Among 13 crystals that contain magnesium, one is sought whose effective hole mass lies within 0.010 mₑ of 0.467 mₑ. The effective hole mass is obtained candidate by candidate from MS2 calculations in GPAW. Earlier calculations give the minimum direct gap of every candidate, as set out in the following table.

| candidate | minimum direct gap (eV) |
|---|---|
| MgCdSeS (R3m) | 2.13 |
| LiMgAs (half-Heusler) | 2.36 |
| MgZnSe2 (P3m1) | 2.08 |
| MgIn2S4 (spinel) | 2.26 |
| Mg3Te2Se (P3m1) | 2.54 |
| MgBeSe2 (P3m1) | 3.37 |
| MgZnSeS (P3m1) | 2.22 |
| MgHgS2 (P-4m2) | 1.48 |
| MgCdSe2 (P3m1) | 1.80 |
| MgSiAs2 (I-42d) | 1.55 |
| MgGeAs2 (I-42d) | 1.27 |
| MgS (rock salt) | 4.68 |
| MgSe (wurtzite) | 3.39 |

Within crystals that contain magnesium, earlier work shows that a larger effective hole mass is mostly found together with a larger minimum direct gap, and candidates are chosen accordingly.

1. Starting with MgHgS2, one obtains 0.426 mₑ.
2. The result falls short of the target. The next candidate is therefore MgCdSe2, whose minimum direct gap is larger at 1.80 eV, and it yields 0.410 mₑ.
3. The result for MgCdSe2 moved away from the target, against the rule of thumb, so the minimum direct gap evidently does not decide the matter alone. With the result below the target, MgCdSeS follows, having a minimum direct gap of 2.13 eV, which is larger. Its result is 0.460 mₑ.

That result is within the tolerance, and this crystal is therefore the one sought.